**Selecting from crystals of space group Im-3m by bulk modulus**

From a set of 10 crystals of space group Im-3m, a crystal with a bulk modulus of 102 GPa, within 6 GPa, is to be found. For this, PBEsol calculations in Quantum ESPRESSO 7.5 are carried out on one candidate after another. Earlier calculations provide the mean nearest-neighbour distance for every candidate. These values are given in the following table.

```
candidate  mean nearest-neighbour distance (Å)
Sc3Al4Ni                                  2.82
Sc3TiRu4                                  2.71
MgCd3Ag4                                  2.86
Mg4Tl3Ag                                  3.05
Al4Ni3Rh                                  2.51
Y3Al4Ni                                   2.99
ScZr3Ru4                                  2.78
Cs3RbCl4                                  3.49
Cs4ICl3                                   3.64
Y4CuIr3                                   2.94
```

Earlier results show a trend for crystals of space group Im-3m: those with a larger mean nearest-neighbour distance mostly have a lower bulk modulus. Candidates are chosen with this in mind.

Beginning with Cs4ICl3, the calculation yields a bulk modulus of 16 GPa.

Because the result lies below the target, the choice falls on a crystal with a smaller mean nearest-neighbour distance, namely Y3Al4Ni (2.99 Å). The calculated value is 72 GPa.

Joining the last two results by a straight line places the target near a mean nearest-neighbour distance of 2.64 Å. Among the candidates left, Sc3TiRu4 (2.71 Å) is the closest, and its calculation yields 176 GPa.

From the last two results, a straight line gives a mean nearest-neighbour distance of about 2.91 Å as the estimate for the target. The candidate closest to it among those remaining is Y4CuIr3 (2.94 Å), for which the calculation gives 127 GPa.

After four runs, the search ends without a crystal at the target of 102 GPa. The results obtained and the search rule place the expected mean nearest-neighbour distance between 2.94 Å and 2.99 Å, but no candidate that remains untested lies in that range. The nearest value was recorded for Y4CuIr3, at 127 GPa.